Setting the strain normal to the plane of Y (hcp) by varying the biaxial strain in the (0001) plane

We search for the biaxial strain in the (0001) plane at which the strain normal to the plane of Y (hcp) equals -0.6 % within 0.1 %, using r2SCAN in GPAW. Runs can only be done at -2, -1, +1 and +2 %. Nothing in between is available.

At -1 %, the first calculation yields 0.6 %.
We know that a crystal that is stretched in a plane usually gets thinner across it. With the value so far too high, the next setting to try is +1 %. It gives -0.5 %.
This lies within the tolerance, and the search ends.